Calculations with PBEsol, run in CP2K 2026.2, were used to find the biaxial strain in the (001) plane that brings the density of CsIn2Ag2As3 (P-4m2) to 6.195 g/cm³, allowing a deviation of 0.006 g/cm³. Calculations for this entry are available only at -0.75, 0, +0.75 and +1.5 %.

Starting at 0 %, the calculation gives 6.275 g/cm³.

Given that stretching a crystal usually lowers its density, a result that is too high calls for a move toward +0.75 %. The run there gives 6.236 g/cm³.

Taking a straight line through the previous two runs, the target falls at about +1.54 %, and the closest setting that can be used, +1.5 %, produces 6.199 g/cm³.

With this the result falls inside the tolerance, so no further runs are needed.